## CoNiPdPt (Pm): search over biaxial strain in the (001) plane for a target density

I want to find the biaxial strain in the (001) plane at which the density of CoNiPdPt (Pm) reaches 13.505 g/cm³, within 0.005 g/cm³, using EAM calculations in LAMMPS 22 Jul 2025. Runs are possible at -1, -0.5, 0, +0.5 and +1 % and at no other setting.

Starting at 0 %, I get 13.528 g/cm³.

So far the result is too high. I know that stretching a crystal usually lowers its density, so the next setting to try was +1 %. It gave 13.483 g/cm³.

Drawing a straight line through the last two points puts the target near +0.51 %. At +0.5 %, the nearest available, the result is 13.504 g/cm³.

Close enough to 13.505 g/cm³. Search done.

Here are all the runs described above, in the order I made them.

| strain (%) | density (g/cm³) |
|---|---|
| 0 | 13.528 |
| 1 | 13.483 |
| 0.5 | 13.504 |